Sequential PBEsol calculations in VASP are used to identify, among 10 crystals of space group Cm, a crystal with a minimum optical phonon frequency of 69.41 cm⁻¹ within 2.00 cm⁻¹. From earlier calculations, the candidates have the following mean nearest-neighbour distances:

| candidate | mean nearest-neighbour distance (Å) |
|---|---|
| Al4As3P | 2.4167 |
| NaPTeH2O3 | 1.5268 |
| Sc3InO6 | 2.0418 |
| Sn3TeSeS | 2.9147 |
| GaIn2SbAs2 | 2.5589 |
| Sc2AlInN4 | 2.1545 |
| Ga5InSb3As3 | 2.5207 |
| ZrHfPb2Se6 | 2.5890 |
| LiBSe2 | 2.0731 |
| Al3Ga2P4N | 2.1856 |

The selection is guided by earlier results for crystals of space group Cm: in these, the minimum optical phonon frequency mostly falls as the mean nearest-neighbour distance rises.

Initial candidate: Ga5InSb3As3, with 34.85 cm⁻¹. The result is too low. Next is a crystal with a smaller mean nearest-neighbour distance: Sc2AlInN4, with 2.1545 Å. It gives 149.51 cm⁻¹. The last two points, taken as linear, give a mean nearest-neighbour distance of about 2.4103 Å for the target. The nearest remaining candidate, Al4As3P with 2.4167 Å, gives 70.39 cm⁻¹. With this result, the crystal matching the target of 69.41 cm⁻¹ is found.